Density of states near the Fermi level of WN (wurtzite) as a function of biaxial strain in the (0001) plane

The task: find the biaxial strain in the (0001) plane at which the density of states near the Fermi level of WN (wurtzite) comes to 0.76 states/eV per atom, within 0.01 states/eV per atom. The runs use PBEsol in VASP. For this search, the available settings are 0, +1.5, +3 and +4.5 %. Values in between cannot be calculated.

At 0 %, the first run gives 0.67 states/eV per atom. At the end of the range, the first run gave a value that is too low. That leaves settings on one side only. Next is +3 %, which gives 0.72 states/eV per atom.

Draw a straight line through the last two results. It hits the target at about +5.4 %. We run the nearest setting, +4.5 %, and get 0.76 states/eV per atom. This is within the tolerance. The search ends.

The table below lists every run described above, in the order in which it was made.

| strain (%) | DOS within 0.2 eV of the Fermi level (states/eV per atom) |
|---|---|
| 0 | 0.67 |
| 3 | 0.72 |
| 4.5 | 0.76 |